## Finding the biaxial strain in its plane that gives In2SeS (single layer) a chosen mean nearest-neighbour distance

At which biaxial strain in its plane does the mean nearest-neighbour distance of In2SeS (single layer) reach 2.566 Å, to within 0.002 Å? Calculations with PBEsol in GPAW are used to find out. The choice of settings is limited to -1.2, 0, +1.2 and +2.4 %, and no further values can be calculated.

We begin at +1.2 %, which gives 2.586 Å. The value so far is too high. Since stretching a crystal usually moves its atoms apart, the next setting to try is 0 %, which gives 2.575 Å. The last two points, joined by a straight line, reach the target at about −1.0 %. The closest available setting, −1.2 %, gives 2.565 Å. Since this is close enough to 2.566 Å, the search ends at this point.